**Screening of crystals that contain selenium for a target minimum direct gap**

Of 8 crystals that contain selenium, one is sought whose minimum direct gap comes to 3.134 eV, within 0.100 eV. Each candidate is calculated in turn with r2SCAN+SOC in VASP. The geometries used here had been relaxed with r2SCAN.

For each candidate, the mean atomic mass is already available:

```
candidate,mean atomic mass (u)
Be3HgSe2S2 (Pmm2),56.2
Cd2TeSe (P-4m2),107.8
PbSe (rock salt),143.1
GaAgSe2 (P-4m2),83.9
MgSe (NiAs type),51.6
BaCu2Se2 (I4/mmm),84.5
Mg3Hg2Se5 (I-4m2),86.9
MgSe (P4_2/mnm),51.6
```

For crystals that contain selenium, earlier results link a higher mean atomic mass to a smaller minimum direct gap in most cases. The choice of the next candidate follows this trend.

The search starts with Mg3Hg2Se5, which gives 0.893 eV. The result is too low. A crystal with a lower mean atomic mass follows, MgSe (NiAs type) at 51.6 u, and gives 3.127 eV. The result lies within the tolerance, so this crystal is the one sought. The search took two runs.